The question here is which biaxial strain in the (10-10) plane gives AlGa3SbP3 (P3m1) a density of 4.53 g/cm³, within 0.02 g/cm³. I calculated it with PET-OMAD-S+D3(BJ) in UPET. The only settings available for runs are -3, -1.5, 0, +1.5 and +3 %.

The first run, at 0 %, gives 4.37 g/cm³. The result so far is too low. Since stretching a crystal usually lowers its density, I moved to -3 %, which gives 4.52 g/cm³. This lies within the tolerance, which ends the search after two runs.